Crystals of space group Pmm2: search for a given net spin moment per atom

Among 11 crystals of space group Pmm2, we looked for a net spin moment per atom of 1.068 μB to within 0.060 μB, calculating one candidate at a time with PBE in GPAW.

The volume per atom of each candidate was already known from earlier calculations and is listed below.

```json
[
  {"candidate": "Mn4TeSe3", "volume per atom (Å³)": 20.08},
  {"candidate": "VSiSnC", "volume per atom (Å³)": 16.91},
  {"candidate": "Zr3Hf4Mn", "volume per atom (Å³)": 21.76},
  {"candidate": "FeCo7", "volume per atom (Å³)": 11.03},
  {"candidate": "CoNiCuPd", "volume per atom (Å³)": 12.40},
  {"candidate": "FeCoPd2", "volume per atom (Å³)": 13.65},
  {"candidate": "MgMnSeS", "volume per atom (Å³)": 24.33},
  {"candidate": "LaCoSO2", "volume per atom (Å³)": 15.23},
  {"candidate": "KTiSO", "volume per atom (Å³)": 22.34},
  {"candidate": "NaLiMn2S4", "volume per atom (Å³)": 17.62},
  {"candidate": "FeCoNi", "volume per atom (Å³)": 11.22}
]
```

We used a trend from earlier results for crystals of space group Pmm2: those with a larger volume per atom mostly have a smaller net spin moment per atom.

1. First calculated was FeCoNi, with a net spin moment per atom of 1.604 μB.
2. Too high. The next candidate, LaCoSO2, had a larger volume per atom of 15.23 Å³ and came out at 0.104 μB.
3. A linear estimate gave about 12.65 Å³ for the volume per atom. The closest candidate left was CoNiCuPd, with 12.40 Å³, and it came out at 0.652 μB.

No crystal was found. The rule used for the search, together with the results up to that point, placed the required volume per atom between 11.22 Å³ and 12.40 Å³. None of the remaining candidates had a value there. Of the crystals computed, CoNiCuPd came closest, with 0.652 μB.